This search covers 13 films that contain cobalt. The target is a work function of 5.428 eV, with a tolerance of 0.040 eV, and I calculate the candidates singly with LDA in GPAW 26.7.0.

I start from earlier calculations, which give the mean nearest-neighbour distance for every candidate:

| candidate | crystal structure | film | mean nearest-neighbour distance (Å) |
|---|---|---|---|
| ScCoTeSe(11-20) | P3m1 | 7.4 Å | 2.415 |
| Al5Co2(110) | C2/m | 10.4 Å | 2.383 |
| CoB(001) | Pnma | 5.8 Å | 1.870 |
| ScCoSi(010) | Pnma | 7.9 Å | 2.348 |
| Co2C(001) | Pnnm | 4.2 Å | 1.815 |
| CoSi2(111) | fluorite | 12.2 Å | 2.269 |
| Co2SiGe(001) | P2_1 | 8.9 Å | 2.256 |
| Al3CoAu(11-20) | P3m1 | 4.1 Å | 2.430 |
| CoNiSiGe(110) | P4mm | 4.4 Å | 2.285 |
| Co2NiGe2(11-20) | P3m1 | 3.8 Å | 2.330 |
| CoPd(10-10) | P-3m1 | 4.5 Å | 2.415 |
| Al3Co(111) | Cu3Au type | 6.5 Å | 2.552 |
| Al2CoRu(001) | P2_1 | 4.7 Å | 2.372 |

Among films that contain cobalt, earlier results show that a larger mean nearest-neighbour distance mostly goes with a smaller work function. I let this guide which candidate to try. First I calculated Al3CoAu(11-20), and the work function is 4.796 eV. The value is below the target. I therefore chose Co2SiGe(001), with its smaller mean nearest-neighbour distance of 2.256 Å, and got 4.835 eV. Since the result is too low, I moved to CoB(001), whose mean nearest-neighbour distance is smaller at 1.870 Å. The result is 5.399 eV. This is the crystal I was looking for, so the search ends after three runs.